**Search over pressure for the lattice parameter c of Ta2NbW2C5 (R-3m)**

Calculations with PBEsol in VASP determine the pressure at which the lattice parameter c of Ta2NbW2C5 (R-3m) comes to 37.8574 Å, within 0.0200 Å. Runs are available only at 0, 2.5, 5, 7.5 and 10 GPa.

The first run, at 0 GPa, gives 38.1914 Å. It is known that pressure usually shortens the lattice parameters. The value so far being too high, 5 GPa was chosen next and gave 38.0200 Å. A straight line through the last two runs reaches the target at about 9.7 GPa. The nearest available setting, 10 GPa, gives 37.8571 Å. The target of 37.8574 Å is met within the tolerance, and the search is complete.

The table below lists all runs described above, in the order in which they were made.

```
pressure (GPa),c (Å)
0,38.1914
5,38.0200
10,37.8571
```